We sought the crystal among 11 films with (11-20) faces whose surface energy is 0.396 J/m², within 0.090 J/m². The surface energy was calculated for one candidate at a time with PET-OMAD-S in UPET.

The table below lists the mean nearest-neighbour distance of each candidate, taken from earlier calculations.

\begin{tabular}{lrrr}
\hline
candidate & crystal structure & film & mean nearest-neighbour distance (Å) \\
\hline
In3AsP2(11-20) & P3m1 & 6.4 Å & 2.546 \\
TlBiS2(11-20) & R-3m & 6.1 Å & 2.818 \\
InAg2Au(11-20) & P3m1 & 7.5 Å & 2.766 \\
NbC(11-20) & P6\_3/mmc & 7.8 Å & 2.139 \\
Al2GaInP4(11-20) & R3m & 3.9 Å & 2.321 \\
ZrHfN2(11-20) & P-6m2 & 4.8 Å & 2.086 \\
TaS(11-20) & WC type & 8.2 Å & 2.464 \\
In3SbP2(11-20) & P3m1 & 4.3 Å & 2.549 \\
Pb3TeSeS(11-20) & P3m1 & 6.5 Å & 2.782 \\
MgZnSe2(11-20) & P3m1 & 6.2 Å & 2.429 \\
HgZnTe2(11-20) & R3m & 8.8 Å & 2.645 \\
\hline
\end{tabular}

Earlier results for films with (11-20) faces show that those with a larger mean nearest-neighbour distance mostly have a lower surface energy. This trend guides the choice of candidates.

The first candidate was TaS(11-20), with a surface energy of 1.322 J/m².

The value was too high. The next candidate, HgZnTe2(11-20), has a larger mean nearest-neighbour distance of 2.645 Å, and it gave 0.197 J/m².

A linear estimate from the last two results places the target near a mean nearest-neighbour distance of 2.613 Å. The closest remaining candidate is In3SbP2(11-20) (2.549 Å), which gave 0.453 J/m².

It is therefore the crystal that was looked for. The search required three runs.